At which biaxial strain in the (0001) plane does the minimum direct gap of LaSb5O12 (R-3m) reach 3.301 eV, within 0.020 eV? Calculations with PBEsol in FLEUR answer this. Calculations are available only at the following settings: -2.4, -1.2, 0, +1.2 and +2.4 %.

Our starting point is +1.2 %, which gives 3.211 eV. The value is too low. Since one run cannot tell us in which direction to move, we try a second setting, +2.4 %, and obtain 3.088 eV. A linear estimate from the last two runs puts the target at about +0.3 %. The nearest setting we can use is 0 %, and it gives 3.314 eV. This is within the tolerance of the target, so the search ends here.